Locating the thickness of a film with (001) faces at which LiGaO2 (I4_1/amd) attains a given minimum direct gap

The aim here is to find the thickness of a film with (001) faces for which LiGaO2 (I4_1/amd) has a minimum direct gap of 3.562 eV, within 0.040 eV, using HSE06 calculations in VASP. The calculations start from structures that had been relaxed with PBEsol. Runs are limited to 4.3, 6.4, 8.5 and 10.7 Å, and no intermediate settings are available.

The initial calculation at 10.7 Å yields 3.800 eV.

At the extreme setting used first, the value was too high. Settings on one side are therefore the only ones left, and 6.4 Å was tried next. It gave 3.553 eV. With this, the target of 3.562 eV is met within the tolerance, and the search stops here.